## Setting the mean nearest-neighbour distance of ThBi (R-3m) by strain along [0001] under uniaxial stress

Task: find the strain along [0001] under uniaxial stress at which the mean nearest-neighbour distance of ThBi (R-3m) reaches 3.340 Å, within 0.003 Å. Calculations use OFR2 in VASP. The calculations cover -2, -1, 0, +1 and +2 %. No other settings are available.

The first run is at +2 %. It gives 3.390 Å. The last result was too high. The next step follows because stretching a crystal usually moves its atoms apart. It is 0 %, which gives 3.361 Å. A straight line through the last two runs reaches the target at about -1.4 %. The nearest available setting is -1 %. It gives 3.349 Å. A linear estimate puts the target near -1.8 %. The run at -2 %, the nearest available, gives 3.338 Å. The result is close enough to 3.340 Å. The search ends here, after four runs.